The question was what strain along [1-100] under uniaxial stress brings the volume per atom of TaNbC (P3m1) to 13.99 Å³, give or take 0.01 Å³. I searched for the answer with PBE in VASP 6.6.1. Any run I do has to be at one of -1.2, 0, +1.2 and +2.4 %, as no other settings are possible.

I started at 0 % and got 14.07 Å³. The last result was too high, and since stretching a crystal usually gives it more volume, −1.2 % was the sensible next setting. That run gave 13.99 Å³. Close enough to the target, so I stopped here.